At what strain along [001] under uniaxial stress does the transverse strain of HfO2 (P4_2/nmc) come to 0.15 %, within 0.03 %? To find out, calculations were run with AM05 in SIESTA. Calculations are available only at the settings -2.4, -1.2, +1.2 and +2.4 %.

A first calculation at +2.4 % gives a value of -0.26 %.

The value so far is too low. Since a crystal that is stretched in one direction usually shrinks across it, the next run used -1.2 %, which gave 0.14 %. The result falls within the tolerance, which ends the search after two runs.